The question addressed is which strain along [001] under uniaxial stress gives HfPtSi (half-Heusler) a minimum direct gap of 2.396 eV to within 0.010 eV. The answer comes from a series of G0W0@PBE calculations in VASP. The geometries entering the workflow had already been relaxed using PBE, not the method of the property calculations. No runs can be made between the listed settings, which are 0, +1, +2 and +3 %.

The search begins at 0 %, where the calculation gives 2.436 eV.

With the starting setting at the edge of what is available and its result above the target, the search can only proceed in one direction. It moves to +1 %, where the calculation returns 2.373 eV.

The search ends without a setting that satisfies the tolerance. Its best result comes from +1 %, at 2.373 eV. Since the target of 2.396 eV falls between the values for the adjacent settings 0 % and +1 %, a linear estimate between them puts the matching setting near +0.6 %.